The aim is to find, among 10 crystals that contain phosphorus, a crystal whose density is 6.0 g/cm³ to within 0.2 g/cm³. The density was computed with PBEsol in VASP, one candidate at a time. The following table gives the known mean atomic mass of each candidate.

```
candidate    structure  mean atomic mass (u)
K2NaP           P6_3mc                    33
Ni3Sb2PCl           C2                    69
In2SbP            P3m1                    96
NbP2            P6/mmm                    52
CuPS2              R3m                    40
CsK3P2O6F2      Pmn2_1                    32
Cs2Mg2SbP         P4mm                    78
W3P2N            P-62c                   105
In4As3P          P-43m                    89
Ga3Sb4As2P5        R3m                    71
```

Among crystals that contain phosphorus, a higher mean atomic mass mostly goes with a higher density, according to earlier results. This guides which candidate to try next. We started with CuPS2, which gives 3.6 g/cm³. Too low a value calls for a higher mean atomic mass. The next candidate is NbP2, at 52 u, and it gives 6.0 g/cm³. This crystal satisfies the target of 6.0 g/cm³, which ends the search.